### Tuning the lattice parameter a of CoNiAsP (Pmm2) by pressure

At which pressure does the lattice parameter a of CoNiAsP (Pmm2) reach 3.45 Å, within 0.01 Å? Calculations with r2SCAN in VASP 6.6.1 answer this. We can run at 0, 4, 8 and 16 GPa. No other settings are possible.

We start at 0 GPa. The result is 3.47 Å.

The current value is too high. The next setting follows from physics, because pressure usually shortens the lattice parameters. We choose 4 GPa. It yields 3.45 Å. This is within the tolerance of the target, 3.45 Å. The search ends here, after two runs.